### Finding the biaxial strain in the (0001) plane that gives Ti5V2C2N5 (R3m) a chosen density

The target is a density of 5.432 g/cm³ for Ti5V2C2N5 (R3m), within 0.020 g/cm³, and the variable to adjust is the biaxial strain in the (0001) plane. Each run was a calculation with PET-OMAD-S in UPET 0.3.1. Only a fixed set of settings was available for the calculations, namely -3, -1.5, 0, +1.5 and +3 %, so the answer has to be one of these.

Starting at -3 % gives a value of 5.838 g/cm³.

It is known that stretching a crystal usually lowers its density. As the result up to this point was too high, this pointed towards -1.5 %, which gave 5.730 g/cm³.

A linear estimate from the last two runs puts the target at roughly +2.6 %, so the next run was at +3 %, the closest setting available. It gives 5.433 g/cm³.

The result at +3 %, 5.433 g/cm³, meets the target of 5.432 g/cm³, and the search was complete after three runs.